This section determines the pressure for which WMoO6 (P4cc) attains a band gap of 2.583 eV, to within 0.008 eV, using HSE06@PBE calculations in GPAW. Before these calculations, the structures were relaxed with a different method, PBEsol. Only the settings 0, 2.5, 5 and 7.5 GPa are available for the runs.

The initial run is made at 0 GPa and gives 2.428 eV. The search began at one of the two extreme settings, and the value obtained there was too low. This leaves only the settings on a single side as options, and 2.5 GPa was run next. It gave 2.510 eV. The last two runs define a straight line that crosses the target at about 4.7 GPa. Of the available settings, 5 GPa is closest, and it yields 2.556 eV. A linear estimate from the last two points puts the target at roughly 6.5 GPa. The next run is therefore made at 7.5 GPa, the nearest available setting, and gives 2.588 eV. With this result the target of 2.583 eV is met within the tolerance, and the search ends.